The question is which of 12 films that contain arsenic reaches an ionisation energy of 5.024 eV to within 0.040 eV. Candidates are calculated one after another with PBE in VASP 6.6.1. Values of mean nearest-neighbour distance from earlier calculations are given for all candidates in the table below.

```
candidate           crystal structure    film  mean nearest-neighbour distance (Å)
LuYBiAs(11-20)                    R3m   6.3 Å                               2.9024
AlGaInAs3(010)                   Imm2   8.3 Å                               2.5057
Al3Ga2As3P2(100)                 Imm2   4.0 Å                               2.3516
In3AsP2(010)                     Imm2  12.8 Å                               2.5796
Al3Ga2Sb4As(11-20)                R3m   6.5 Å                               2.6226
Al4SbAs3(010)                      Cm   8.3 Å                               2.4874
Al5As2P3(100)                    Imm2   7.9 Å                               2.3715
B3AsN2(100)                      Imm2   7.1 Å                               1.6275
Al2AsP(11-20)                    P3m1   4.0 Å                               2.3402
In2SbAs(100)                   Pmn2_1   6.8 Å                               2.7236
Al4As3F3(010)                      Cm   7.9 Å                               2.0581
In2AsP(110)                     I-42d   4.3 Å                               2.5492
```

For films that contain arsenic, previous results show that the ionisation energy is mostly lower where the mean nearest-neighbour distance is larger. The next candidate is chosen with this in mind. In2AsP(110) is calculated first, giving an ionisation energy of 5.251 eV. Too high. Moving to a larger mean nearest-neighbour distance, the search takes Al3Ga2Sb4As(11-20), whose mean nearest-neighbour distance is 2.6226 Å, and obtains 4.864 eV. Below target. Next: In3AsP2(010), smaller mean nearest-neighbour distance (2.5796 Å). Result: 5.035 eV. This crystal meets the target of 5.024 eV, which concludes the search after three runs.